## A target bulk modulus among crystals that contain zinc

The runs below search 12 crystals that contain zinc for one with a bulk modulus of 144.7 GPa, within 5.0 GPa. Candidates are taken in turn, and each is calculated with LDA in the unnamed plane-wave code. Earlier calculations give the mean nearest-neighbour distance of each candidate, and these values are listed in the following table.

```
candidate           mean nearest-neighbour distance (Å)
Zn5CdS2O4 (P3m1)                                   2.02
Zn2TeSe (P-4m2)                                    2.48
Mg2ZnCdO4 (P3m1)                                   1.97
MgZnIn4O8 (F-43m)                                  2.04
Zn5CdS3O3 (P3m1)                                   2.05
MgZnO2 (P3m1)                                      1.95
Na2MgZn (P6_3/mmc)                                 2.92
Zn2Cd2Te3Se (R3m)                                  2.60
Zn5CdO6 (P3m1)                                     1.95
Mg3Zn2CdSe6 (P3m1)                                 2.48
Mg2ZnCd2HgTe6 (C2)                                 2.70
Zn6SnO8 (Fm-3m)                                    2.08
```

The choice of candidates followed a trend seen in earlier results for crystals that contain zinc, where a larger mean nearest-neighbour distance mostly comes with a lower bulk modulus.

For Zn2Cd2Te3Se, the first crystal tried, the result is 50.9 GPa. That result is too low, so the next candidate is a crystal with a smaller mean nearest-neighbour distance: Mg2ZnCdO4, whose mean nearest-neighbour distance is 1.97 Å. It gives 129.8 GPa. To bring the value up, the search turns to MgZnO2, which has a smaller mean nearest-neighbour distance of 1.95 Å. Its result is 143.6 GPa. With this the search ended, since this crystal meets the target of 144.7 GPa, after three runs in total.